Among 17 crystals that contain oxygen, one is sought whose elastic constant C11 equals 345.8 GPa within 10.0 GPa. The candidates are calculated one after the other with SevenNet-l3i5 in SevenNet 0.13.0.

The table below lists the formation energy of each candidate, as obtained in earlier calculations.

| candidate | structure | formation energy (eV/atom) |
|---|---|---|
| Cd2BiSbO6 | R3 | −1.241 |
| Zr2SiGeO8 | I-4 | −2.754 |
| Mg2GeO4 | I-42d | −2.297 |
| Hf2SiGeO8 | I-4 | −2.850 |
| Ba2AlSbO6 | P4/mmm | −2.377 |
| Ba6GaBiO2 | P4/mmm | −1.379 |
| LiCu3O2 | R-3m | −0.753 |
| Sc4S3O3 | R32 | −2.523 |
| TiSnPb2O6 | P4mm | −1.845 |
| YCd4PO4 | P4/mmm | −1.251 |
| TiSnPb2O6 | Fm-3m | −1.826 |
| TiSnO2 | R-3m | −2.060 |
| Sr2CaHf3O9 | P4/mmm | −3.328 |
| Sr4Al6O13 | I-43m | −3.029 |
| CdSbO3 | R3 | −1.210 |
| Ba2ScZrO6 | Fm-3m | −3.027 |
| Ba2YNbO6 | P4/mmm | −2.932 |

The choice is guided by earlier results for crystals that contain oxygen: where the formation energy is higher, the elastic constant C11 mostly takes a smaller value.

1. Starting with TiSnO2, the calculated elastic constant C11 is 201.9 GPa.
2. As the value falls short of the target, the next candidate should have a lower formation energy. This is Sr2CaHf3O9, at −3.328 eV/atom, which gives 344.7 GPa.

As this agrees with the target value of 345.8 GPa within the tolerance, this crystal is the one sought.